For Al2GaInO6 (R3), the strain along [0001] under uniaxial stress is sought at which the volume per atom equals 9.87 Å³ to within 0.02 Å³. The runs are done with SevenNet-l3i5 in SevenNet 0.13.0. The available settings are limited to -2.4, -1.2, 0, +1.2 and +2.4 %.

The first run, at 0 %, gives 10.01 Å³.

It is known that stretching a crystal usually gives it more volume. The value so far being too high, -2.4 % was chosen next and gave 9.86 Å³.

This lies within the tolerance of the target, so the search ends.

Exactly 9.87 Å³ would follow at about -2.24 %, by interpolation between the runs.